### A search among crystals of space group R3m for a target minimum direct gap

The question considered here is which of 10 crystals of space group R3m reaches a minimum direct gap of 0.691 eV to within 0.070 eV. Calculations in VASP with PBE address it, candidate by candidate. Earlier calculations provide the volume per atom for every candidate. These values are collected below.

| candidate | volume per atom (Å³) |
|---|---|
| Cd6HgTe7 | 36.34 |
| GaAlSb2 | 30.14 |
| ScAgO2 | 13.56 |
| Sc4AlIn2N7 | 11.53 |
| Mg2AsBr | 29.88 |
| ZrSi7C8 | 11.18 |
| Zn4CdSeS4 | 21.91 |
| Mg3HgTe4 | 35.05 |
| LiYNCl | 16.69 |
| Y2Sc4InN7 | 12.65 |

As earlier results for crystals of space group R3m show, those with a larger volume per atom mostly have a smaller minimum direct gap, and this relationship informs the order in which candidates are examined. The first candidate is ScAgO2, with a minimum direct gap of 1.800 eV. This value is too high, so a crystal with a larger volume per atom is considered next: Zn4CdSeS4, whose volume per atom is 21.91 Å³. It gives 0.692 eV. As this value is within the tolerance of the target, the search is concluded, and this crystal is the one sought.